At which pressure does the density of C (diamond) reach 3.68 g/cm³, within 0.01 g/cm³? We answer this with LDA calculations in ABINIT 10.8.3. The accessible settings are restricted to 0, 5, 10, 15 and 20 GPa.

The run at 0 GPa returns 3.60 g/cm³. With the value too low, the next step follows from physics: pressure raises the density. Hence 10 GPa, giving 3.68 g/cm³. With this result within tolerance, the search for 3.68 g/cm³ ends.